Sought: the biaxial strain in the (0001) plane at which GaAlN2 (P3m1) has an in-plane stress of −9.46 GPa, within 0.90 GPa. Calculated with PBE+D3 in VASP. The settings open to calculation are -2, -1, +1 and +2 %, and no others.

First run at +1 %: 4.22 GPa.

The value so far is too high. Since more stretching needs more tensile stress, the next run uses −2 %, which gives −9.47 GPa.

The result is within the tolerance, and the search stops.